# Selecting from sheets that contain sulfur by effective hole mass

Which of 11 sheets that contain sulfur has an effective hole mass within 0.1 mₑ of 0.6 mₑ? Candidates are calculated one by one with r2SCAN+D3(BJ) in the unnamed code. Earlier calculations provide the minimum direct gap of all candidates. They are collected in the table below.

```
candidate,form,minimum direct gap (eV)
ZrHf2Te2S4,single layer,1.4
LuBiS2O,2 layers,0.8
Cu2SO4,single layer,2.7
Hg3AsSe3SI,single layer,2.2
GaInS2,single layer,2.5
Mo2SeS3,2 layers,1.3
MoS2,2 layers,1.8
As2Te2S,single layer,1.2
ZnGa2S4,2 layers,1.8
NbReMoS6,3 layers,1.2
InSbS,single layer,2.2
```

Among sheets that contain sulfur, a larger minimum direct gap has mostly gone with a larger effective hole mass in earlier results. The choice of candidates follows this trend.

1. For the first candidate, ZrHf2Te2S4, the effective hole mass comes out as 0.2 mₑ.
2. The value falls short of the target, so the search moves to a larger minimum direct gap. ZnGa2S4, at 1.8 eV, gives 0.6 mₑ.

This is within the tolerance. The search ends after two runs with this crystal.